Among 10 crystals that contain silicon, an effective electron mass of 0.359 mₑ, within 0.009 mₑ, is sought. Each candidate is calculated in turn with GLLB-SC in GPAW. The crystal structures had been relaxed with PBEsol before these calculations. The table gives the band gap of every candidate from earlier calculations.

| candidate | band gap (eV) |
|---|---|
| SiC (wurtzite) | 3.830 |
| Si3GeSn2 (I-4m2) | 0.575 |
| Si2GeC3 (P6_3mc) | 3.225 |
| SiGeS4 (I-4) | 3.918 |
| Si2P2S (Cmc2_1) | 2.267 |
| SiO2 (Ama2) | 10.079 |
| SiGeN2O (P2_1) | 6.136 |
| KAlSiO4 (P31c) | 8.634 |
| Cs2SiF6 (Fm-3m) | 13.464 |
| Si3SnSe8 (P-4) | 2.833 |

Earlier results for crystals that contain silicon show that a larger band gap mostly goes with a larger effective electron mass. This guides the choice of candidates.

First candidate: Si2GeC3. Its effective electron mass comes out as 0.470 mₑ. This is too high, so the next candidate has a smaller band gap: Si3GeSn2, with 0.575 eV. It gives 0.105 mₑ. The last two results, joined by a straight line, suggest a band gap of about 2.419 eV. The nearest candidate still available is Si2P2S at 2.267 eV. It gives 0.365 mₑ. This is within the tolerance, and the search stops at this crystal after three runs.